At which thickness of a film with (110) faces does the mean nearest-neighbour distance of AlN (zinc blende) come to 1.83 Å? We accept results within 0.01 Å. The calculations use LDA in the unnamed plane-wave code. The runs are limited to 4.6, 9.2, 13.8 and 18.5 Å.

We start at 13.8 Å. The result is 1.85 Å.

The result is too high. One run is not enough to show the direction. So we also run at 9.2 Å, which gives 1.83 Å.

So the target of 1.83 Å is met within the tolerance. It took two runs.